Among 16 crystals that contain manganese, find one with a density of 6.15 g/cm³ to within 0.30 g/cm³. Each candidate needs its own PBEsol calculation in GPAW.

The mean atomic mass is already known for every candidate. It is listed below.

```
candidate,structure,mean atomic mass (u)
MnCrP8,C2,35
MnCr2CoGe2,P3m1,61
MnWB2,Amm2,65
MnCuSb,I-4m2,80
SrMnAuAs2,I-4m2,98
MnPbAsP,P3m1,92
Mn3Ir3Sn2,P4mm,122
Mn2CoO3,P-3m1,36
MnCo3Ge3Pb,R3,82
NbMnCo3Cu3,P-4m2,64
MnPt,R-3m,125
Mn6ZnSnC2,P4/mmm,54
Mn3ZnC,Pm-3m,48
Mn2FeCu4Pt,Pmm2,77
MnSb,NiAs type,88
Sr2Mn2O5,Pbam,41
```

Earlier results for crystals that contain manganese show a pattern. Those with a higher mean atomic mass mostly have a higher density. This guides our choice. The first candidate is Mn3ZnC. Its density comes out at 7.37 g/cm³. The result is above the target. We move to Mn2CoO3, with a lower mean atomic mass of 36 u. Its result is 6.14 g/cm³. This crystal meets the target of 6.15 g/cm³. The search is complete.